# Finding a target band gap among crystals that contain aluminium

We search among 13 crystals that contain aluminium for one with a band gap of 2.264 eV. A difference of 0.100 eV is allowed. Each candidate is calculated in turn with LAK in VASP. The crystal structures were relaxed beforehand with PBE.

For each candidate we already know the mean atomic mass:

```
candidate             mean atomic mass (u)
AlBN2 (Cm)                           16.45
AlInAs2 (R3m)                        72.91
AlIn3As4 (P-43m)                     83.89
AlGaO3 (C2/m)                        28.94
InAlN2 (Pna2_1)                      42.45
Al3In2BN6 (P3m1)                     33.79
AlGa3O6 (R3)                         33.21
AlIn2N3 (P6_3mc)                     49.77
Al3In3Sb2AsP3 (P31m)                 69.73
Al2Ga3InN6 (Cm)                      38.50
HfAl2GeO6 (P4/mmm)                   40.11
AlFeBi2O6 (R3)                       59.68
AlIn3As2N2 (P3m1)                    68.66
```

Earlier results hold a useful hint for crystals that contain aluminium. Those with a higher mean atomic mass tend to have a smaller band gap. So the mean atomic mass guides the search. We start with Al3In3Sb2AsP3. The result is 0.520 eV. This lies below the target. So we move to a lower mean atomic mass. InAlN2 has 42.45 u and gives 2.286 eV. This crystal meets the target of 2.264 eV. The search ends after two runs.